The share of N replaced by C at which the lattice parameter a of Zr7HfN8 (C2/m) reaches 11.521 Å, within 0.020 Å, is sought here by calculations with r2SCAN in VASP. The settings considered here are restricted to 0, 37.5, 62.5, 75 and 100 %.

At 0 %, a value of 11.203 Å is obtained. The first calculation used the setting at one end of the range and gave a value below the target. The search was accordingly restricted to the remaining side, where 37.5 % yielded 11.332 Å. A linear estimate from the last two runs places the target near 92 %. The closest setting available is 100 %, and it yields 11.520 Å. This lies within the tolerance, and the search was concluded after three runs.